Target: a band gap of 2.958 eV, with a tolerance of 0.100 eV. Candidates: 13 films that contain aluminium. Each is calculated in turn with PBEsol in VASP. We start from the mean nearest-neighbour distance of each candidate, known from earlier calculations:

| candidate | crystal structure | film | mean nearest-neighbour distance (Å) |
|---|---|---|---|
| Y2ScAlO6(11-20) | P-6m2 | 5.3 Å | 1.96 |
| TiAlW(001) | Fmm2 | 7.0 Å | 2.65 |
| AlAg3(100) | I4/mmm | 4.0 Å | 2.71 |
| AlGaSbAs(11-20) | R3m | 8.4 Å | 2.50 |
| AlGa3Sb4(010) | Cm | 10.8 Å | 2.64 |
| Al3Cu2(001) | Immm | 20.8 Å | 2.63 |
| Al3GaS6(010) | Cm | 7.2 Å | 2.23 |
| TiAl2(001) | Cmcm | 3.8 Å | 2.69 |
| Al2GaP3(11-20) | P3m1 | 9.7 Å | 2.34 |
| Al2Ga3As2P3(100) | Imm2 | 3.9 Å | 2.32 |
| AlGa2As2N(100) | I-4m2 | 7.5 Å | 2.18 |
| NbAlO4(100) | C2/m | 17.4 Å | 1.86 |
| Sc2AlIn2N5(100) | C2/m | 4.6 Å | 2.08 |

For films that contain aluminium, earlier results show that the band gap is mostly smaller where the mean nearest-neighbour distance is larger. We let this guide the search. We start with TiAlW(001). Its band gap comes out as 0.000 eV. Because the result is too low, NbAlO4(100) is calculated next. Its mean nearest-neighbour distance of 1.86 Å is smaller, and it yields 3.175 eV. From the last two results, a linear estimate places the target at a mean nearest-neighbour distance of about 1.91 Å. Among the candidates left, Y2ScAlO6(11-20) with 1.96 Å is nearest. It gives 2.962 eV. That matches the target within the tolerance. This crystal is the one we were looking for.